**Finding the biaxial strain in the (0001) plane at which SiSn (P3m1) reaches a target density**

The question: at which biaxial strain in the (0001) plane does the density of SiSn (P3m1) reach 4.582 g/cm³, within 0.005 g/cm³? We answer it with PBEsol calculations in GPAW. The available settings are -1.5, -1, -0.5 and 0 %. No other values can be run.

The first run is at -1.5 %. It gives 4.654 g/cm³. The value so far is too high. Since stretching a crystal usually lowers its density, the next setting is -1 %. It gives 4.617 g/cm³.

The linear estimate from the last two runs is about -0.53 %. We take -0.5 %, the closest available setting. The result is 4.581 g/cm³. The tolerance is met, and no further run is needed.